# Searching among crystals of space group P3m1 that contain selenium for a chosen Debye temperature

Here we search among 12 crystals of space group P3m1 that contain selenium for a crystal with a Debye temperature of 224.00 K, give or take 7.00 K. Each candidate is calculated separately with PET-OMat-S in UPET. We can draw on earlier calculations here, since they give the volume per atom of every candidate. The table that follows summarizes them.

| candidate | volume per atom (Å³) |
|---|---|
| Zn2BeSe2S | 20.484 |
| Mg2ZnCdSe4 | 26.853 |
| ZnCd3Te2Se2 | 31.379 |
| Zn4TeSe2S | 24.204 |
| MgCd5Te3Se3 | 32.581 |
| Mn4Hg2SeS5 | 24.464 |
| Be3HgSeS3 | 17.602 |
| MgCd3SeS3 | 26.334 |
| HgPbTeSe | 39.267 |
| Mg3Zn3SeS5 | 22.240 |
| ZnHgTeSe | 30.136 |
| Cd3HgTe2Se2 | 33.185 |

Earlier results for crystals of space group P3m1 that contain selenium show that those with a larger volume per atom mostly have a lower Debye temperature, and we can use this to guide our choice.

To get started, we calculate Zn4TeSe2S and obtain 259.91 K. This is too high, so we next try a crystal with a larger volume per atom: Mg2ZnCdSe4, whose volume per atom is 26.853 Å³. It gives 226.85 K. So this is the crystal we were looking for, with a result close enough to 224.00 K. The search took two runs.